Calculations with HSE12s in the unnamed code are used to search 9 crystals of four elements. The target is a transverse speed of sound of 2.736 km/s, with a tolerance of 0.060 km/s. One candidate is calculated at a time.

The table gives the mean atomic mass of each candidate. These values are known in advance.

```
candidate   structure  mean atomic mass (u)
AlGaAu2O4        R-3m                  69.3
AlGaCu2O4        R-3m                  36.0
LiCoIrSi        F-43m                  71.5
Ga2Cu2Te3S         C2                  85.2
Al4Co2RhRu     I4/mmm                  53.7
GaCuTeS            Cc                  73.2
Ga2Cu2TeS3         C2                  61.3
YScAg2S4         Cmm2                  59.7
Al4Co2AgRu     I4/mmm                  54.3
```

Earlier results for crystals of four elements show a pattern. Those with a higher mean atomic mass mostly have a lower transverse speed of sound. This guides the choice of candidates. We begin with AlGaCu2O4. The result is 3.557 km/s. Too high. We move to a higher mean atomic mass and select Al4Co2RhRu, with 53.7 u. There the value is 4.486 km/s. The rule of thumb fails for Al4Co2RhRu. Its result lies further from the target. So the mean atomic mass is only a partial guide, and the search continues. Being above the target, this result leads us to GaCuTeS, which has a higher mean atomic mass of 73.2 u. The calculation returns 2.433 km/s. A straight line through the last two results puts the target at a mean atomic mass of about 70.3 u. Of the remaining candidates, AlGaAu2O4 comes nearest, at 69.3 u. It gives 2.698 km/s. The search is complete after four runs. This is the crystal sought.